A target mean nearest-neighbour distance among crystals of space group Pmc2_1

Search among 14 crystals of space group Pmc2_1 for a mean nearest-neighbour distance of 1.92 Å, within 0.03 Å. Each candidate is calculated separately with r2SCAN, using VASP. Known in advance for every candidate: the mean atomic mass.

\begin{tabular}{lr}
\hline
candidate & mean atomic mass (u) \\
\hline
ZrIr2MoSi2 & 105 \\
InBPN & 43 \\
CoNi3Si4 & 43 \\
Hf2SiGe & 114 \\
TiSiC2 & 25 \\
CuAgP2Se2 & 65 \\
ZnCdO2 & 52 \\
TiTaSi2 & 71 \\
CoPtSi2 & 78 \\
TiIrSi2 & 74 \\
Pt2MoSi3 & 95 \\
Cs2Pb2I3Br3 & 130 \\
Rh2SiGe & 77 \\
AlCdNO & 42 \\
\hline
\end{tabular}

Among crystals of space group Pmc2_1, a higher mean atomic mass has mostly gone with a larger mean nearest-neighbour distance in earlier results. The search uses this as a guide.

The search begins with CoNi3Si4, which gives 2.26 Å. The value is above the target. The next candidate, TiSiC2, has a lower mean atomic mass of 25 u and yields 1.91 Å. This is the crystal that was looked for. The search took two runs.